We wanted to find the strain along [1-100] under uniaxial stress at which TiO2 (P3_221) had a uniaxial stress of −0.728 GPa, give or take 0.070 GPa. For that we ran PET-MAD-S 1.6 in UPET 0.3.1. Only the settings -1.6, -0.8, +0.8 and +1.6 % are admissible for the calculations.

Our first try was at +1.6 %, which came out at 0.621 GPa. At this point the value was too high. We knew that more stretching needs more tensile stress, so we moved to −0.8 %, which gave −0.372 GPa. Going by a straight line through the two latest results, the target sat at roughly −1.66 %. The closest setting on offer was −1.6 %, which came out at −0.727 GPa. So we had hit the target within the tolerance and stopped.

The runs we described are gathered here in the order in which we carried them out.

```
strain (%)  uniaxial stress (GPa)
1.6                         0.621
−0.8                       −0.372
−1.6                       −0.727
```